# Finding the biaxial strain in the (11-20) plane that gives ZnHgTeSe (P3m1) a wanted mean nearest-neighbour distance

The aim is to find the biaxial strain in the (11-20) plane at which ZnHgTeSe (P3m1) has a mean nearest-neighbour distance of 2.6220 Å, to within 0.0020 Å. Runs are made with PET-OMat-S in UPET. The available settings are -1.5, 0, +1.5 and +3 %. Runs at other values are not possible.

At 0 % the result is 2.5929 Å. So far the result is too low. From physics we know that stretching a crystal usually moves its atoms apart. Following that, the next run is at +1.5 %, which gives 2.6069 Å. The linear estimate from the last two runs is about +3.1 %. The nearest setting that can be used is +3 %. It gives 2.6223 Å. With this, the target 2.6220 Å is met within the tolerance. The search is complete.

The following table sets out each of these runs in the order in which it was made.

```
strain (%)  mean nearest-neighbour distance (Å)
0                                        2.5929
1.5                                      2.6069
3                                        2.6223
```